We determine the thickness of a film with (010) faces at which the electron affinity of MgZnCdO3 (Cm) reaches 4.44 eV to within 0.02 eV, using PBEsol calculations in VASP 6.6.1. The settings considered here are limited to 5, 6.6, 8.3 and 10 Å.

A first run is performed at 6.6 Å and gives 4.28 eV. As the result lies below the target and the direction of change is not yet known, a second calculation is carried out at 10 Å. It gives 4.45 eV. The result agrees with 4.44 eV to within the tolerance, so the search ends here, after two runs in total.